We ask which of 9 crystals that contain tantalum has a formation energy of 0.24 eV/atom, within 0.04 eV/atom. We compute the formation energy for one candidate at a time with PBE in VASP 6.6.1.

Known values of the mean nearest-neighbour distance, from earlier calculations, are listed for each candidate in the table.

| candidate | mean nearest-neighbour distance (Å) |
|---|---|
| ZrTaNb2N4 (P4mm) | 2.221 |
| Rb2TaNbO6 (Fm-3m) | 2.203 |
| TaW2Si5Ge (Cm) | 2.644 |
| TiTaAl6 (P4/mmm) | 2.721 |
| TaNbSbPS2 (Cm) | 2.514 |
| Ta3In (Fm-3m) | 2.907 |
| Ta3AlCo8 (R3m) | 2.474 |
| TaNbCo6 (P4/mmm) | 2.567 |
| TaW3Si8 (C2/m) | 2.634 |

The choice of candidates follows a trend in earlier results for crystals that contain tantalum. There, a larger mean nearest-neighbour distance mostly comes with a higher formation energy.

TiTaAl6 is calculated first. The result is -0.36 eV/atom. This falls short of the target. The next candidate has a larger mean nearest-neighbour distance. We choose Ta3In, with 2.907 Å, which yields 0.23 eV/atom. This lies within the tolerance, so this crystal is the one looked for.